This search looked for the strain along [0001] under uniaxial stress that brought the band gap of RbLuSe2 (R-3m) to 1.940 eV, within 0.005 eV, using PBE calculations in GPAW. The calculations could be set up only at the following settings: -3, -1.5, 0, +1.5 and +3 %.

The starting point was 0 %, where the value came out as 1.995 eV. The value exceeded the target, and one run alone gave no direction. A run at +3 % followed and gave 1.942 eV. The result matched the target of 1.940 eV within the tolerance, and no further runs were made.